**On the thickness of a film with (100) faces required for a given ionisation energy of GeO2 (rutile)**

To find the thickness of a film with (100) faces at which GeO2 (rutile) has an ionisation energy of 8.44 eV (within 0.01 eV), I ran a series of PBE calculations in Quantum ESPRESSO 7.5. The available settings are limited to 6.7, 11.2, 15.6 and 20.1 Å, so the answer has to be taken from among these.

At 20.1 Å, the calculation gives 8.19 eV. With the first run at the end of the available range giving a value that is too low, all remaining settings lie on one side of it. Of these, 11.2 Å is tried next and gives 8.28 eV. The last step went the right way but not far enough, so the next run was at 6.7 Å, further on. It gave 8.44 eV. With the result inside the tolerance, the search stops at this point.